The question here is which share of In replaced by Al gives InP (zinc blende) a shear modulus of 37.4 GPa, to within 0.8 GPa. Calculations with PBE, run in CP2K, are used to answer it. The possible settings for a run are limited to 0, 25, 50, 75 and 100 %, so the answer has to be found among these values.

At 25 %, the starting point, the calculation gives 35.1 GPa. A second run at 0 % is needed, as the value is too low and one point alone cannot show which way to go. It yields 31.7 GPa. The last two runs, joined by a straight line, point to roughly 42 %. The closest setting that can be used is 50 %, and it yields 39.0 GPa. No available setting meets the target. The neighbouring settings 25 % and 50 % give results on either side of 37.4 GPa, yet both fall outside the tolerance. Of the two, 50 % comes closest at 39.0 GPa, and linear interpolation places the target at about 40 %.